Using VASP with PBE+U, we calculate the formation energy of 8 crystals of space group Fddd that contain boron, one at a time, until one reaches -0.204 eV/atom within 0.020 eV/atom.

For each candidate, the volume per atom is already known from earlier calculations:

| candidate | volume per atom (Å³) |
|---|---|
| Eu2MgSi2B | 22.05 |
| EuIr2B2 | 15.40 |
| GdIr2B2 | 14.93 |
| GdRu2B2 | 14.60 |
| GdRe2B2 | 15.22 |
| EuOs2B2 | 15.42 |
| GdOs2B2 | 14.94 |
| EuAu2B2 | 17.04 |

In earlier results for crystals of space group Fddd that contain boron, candidates with a larger volume per atom were mostly those with a higher formation energy. This informs which one we try next. The first candidate is EuIr2B2, with a formation energy of -0.639 eV/atom. The value is too low, and EuAu2B2, having a larger volume per atom of 17.04 Å³, is therefore examined. It gives 0.090 eV/atom. To bring the value down, the search moves to a smaller volume per atom and takes EuOs2B2 (15.42 Å³), which gives -0.208 eV/atom. This crystal fits the search, and no further candidates need to be checked.